Candidates for a given minimum direct gap among crystals of space group R-3m

The question addressed is which of 14 crystals of space group R-3m has a minimum direct gap of 2.420 eV, within 0.100 eV. The minimum direct gap is calculated one candidate at a time with HSE06@PBE in GPAW 26.7.0. Before the values were calculated, the structures were relaxed with PBEsol.

Each candidate is listed below with its mean atomic mass, which was known beforehand.

```
candidate  mean atomic mass (u)
Zr3Si3N8                   33.6
KBiS2                      78.0
B                          10.8
K4TeSe                     60.5
AlAgO2                     41.7
RbYS2                      59.6
CsYF4                      49.6
Ba2AsCl                    96.3
LiLuO2                     53.5
Ba2PCl                     85.3
KBiO2                      70.0
CsNaH2                     39.5
LiYSe2                     63.4
Ba2NCl                     81.0
```

In choosing candidates, use is made of earlier results for crystals of space group R-3m, in which a smaller minimum direct gap was mostly found where the mean atomic mass was higher. A first calculation was made for Ba2PCl, giving 1.823 eV. Since the result was too low, KBiS2 was chosen next for its lower mean atomic mass of 78.0 u. A value of 2.459 eV was obtained. With this result, the crystal sought is identified, and the search is stopped.